Among 11 crystals that contain tantalum, a crystal with an effective hole mass of 1.12 mₑ within 0.06 mₑ is sought. The candidates are calculated one after another with r2SCAN in VASP 6.6.1.

Values of the band gap are available from earlier calculations for all candidates and are collected in the table below.

```json
[
  {"candidate": "Ta4Nb2O15", "structure": "Cm", "band gap (eV)": 3.20},
  {"candidate": "La2YTaO7", "structure": "Cmmm", "band gap (eV)": 3.74},
  {"candidate": "CaTaNO2", "structure": "P4/mmm", "band gap (eV)": 0.86},
  {"candidate": "NaLiTa2S6", "structure": "Amm2", "band gap (eV)": 1.67},
  {"candidate": "Ta3VSe10", "structure": "Amm2", "band gap (eV)": 0.43},
  {"candidate": "LiTaO3", "structure": "P4/mbm", "band gap (eV)": 2.88},
  {"candidate": "Cs2TaAgS4", "structure": "Fddd", "band gap (eV)": 2.89},
  {"candidate": "TaNbO5", "structure": "Pmm2", "band gap (eV)": 2.44},
  {"candidate": "TaTlPt", "structure": "half-Heusler", "band gap (eV)": 1.13},
  {"candidate": "TaRuAs", "structure": "half-Heusler", "band gap (eV)": 0.86},
  {"candidate": "LaTaSn2O6", "structure": "R-3", "band gap (eV)": 2.86}
]
```

Earlier results for crystals that contain tantalum show that those with a larger band gap mostly have a larger effective hole mass. This trend was used to guide the choice of candidates. A value of 0.62 mₑ is found for the first candidate, TaRuAs. The result lies below the target. Accordingly, NaLiTa2S6, whose band gap of 1.67 eV is larger, is calculated next and gives 1.14 mₑ. The target of 1.12 mₑ is reached within the tolerance, and the search was completed after two runs with this crystal.